At what biaxial strain in the (0001) plane does the volume per atom of ZrHfS4 (P-3m1) come to 21.7 Å³, give or take 0.1 Å³? This search answers the question with LDA calculations run in SIESTA 5.4.2. Runs are available at 0, +1.5, +3 and +4.5 % and at no other settings.

Starting at 0 %, we get a result of 20.7 Å³. The value obtained so far is too low. Since stretching a crystal usually gives it more volume, the next run uses +3 %, which gives 21.7 Å³. This is within the tolerance, so the search is complete.